Find the biaxial strain in the (001) plane at which Pb4TeSeS2 (P2/m) has a mean nearest-neighbour distance of 3.0319 Å, within 0.0008 Å. The runs use PET-MAD-S 1.6 in UPET. Only the settings -1.5, -1, -0.5 and 0 % can be used for runs.

We begin at 0 % and obtain 3.0389 Å. Because stretching a crystal usually moves its atoms apart, a result that is too high calls for -1 % next. It gives 3.0301 Å. The target lies between the results at -1 % and 0 %, so -0.5 %, between the two, comes next. It gives 3.0343 Å. The target 3.0319 Å falls between the results for the adjacent settings -1 % and -0.5 %, and neither lies within the tolerance. The closest result is 3.0301 Å, for -1 %. A linear estimate gives about -0.79 %.

The table below collects each run in turn, from first to last.

```
strain (%),mean nearest-neighbour distance (Å)
0,3.0389
-1,3.0301
-0.5,3.0343
```